We seek the pressure at which Ta3Nb3C2N4 (Cm) has a lattice parameter b of 2.9823 Å, within 0.0010 Å. The calculations use PBEsol in the unnamed plane-wave code. The search is limited to the settings 0, 2.5, 5 and 7.5 GPa.

A run at 0 GPa comes first. It returns 2.9967 Å. The value so far is too high. We know that pressure usually shortens the lattice parameters. The next setting is therefore 2.5 GPa. It gives 2.9894 Å. The linear estimate from the last two runs is about 4.9 GPa. We run the nearest setting, 5 GPa. The result is 2.9824 Å. The result is close enough to 2.9823 Å. No further run is needed.